### The volume per atom of AlAs (zinc blende) as a function of share of As replaced by P

We look for the share of As replaced by P that brings the volume per atom of AlAs (zinc blende) to 22.218 Å³, to within 0.100 Å³, calculating with PBEsol in VASP 6.6.1. Calculations were possible only at 0, 25, 50, 75 and 100 %.

Starting with 0 %, we get 22.918 Å³. With the first run at an extreme setting and its value too high, every remaining setting lies on one side of it. Of these, we take 25 % next, and it gives 22.274 Å³. That is close enough to the target of 22.218 Å³, and the search stops after two runs.